The question here is which of 10 crystals that contain aluminium reaches a band gap of 0.830 eV, give or take 0.100 eV. We calculated the band gap one candidate at a time, using revTPSS in VASP. The structures we used were relaxed beforehand with a different method, rev-vdW-DF2.

The table below lists the mean atomic mass of each candidate, which we already know.

| candidate | mean atomic mass (u) |
|---|---|
| Al4B2P3N3 (P3m1) | 22 |
| AlB3As4 (Pmm2) | 45 |
| AlBP2 (Pmma) | 25 |
| Al2PCl (P3m1) | 30 |
| AlBN2 (P-6m2) | 16 |
| AlB5N6 (Amm2) | 14 |
| AlBAsN (P3m1) | 32 |
| Al4B2Sb3N3 (P3m1) | 45 |
| AlB3P4 (Pmm2) | 23 |
| AlB3N4 (Pmm2) | 14 |

Earlier results for crystals that contain aluminium show that those with a higher mean atomic mass mostly have a smaller band gap. We used this to guide which candidate to try.

The first candidate is AlBAsN, and its band gap comes out as 0.000 eV. The value is below the target, so we picked AlB3P4, which has a lower mean atomic mass (23 u). Its result is 0.825 eV. This matches 0.830 eV within the tolerance, so the search is over.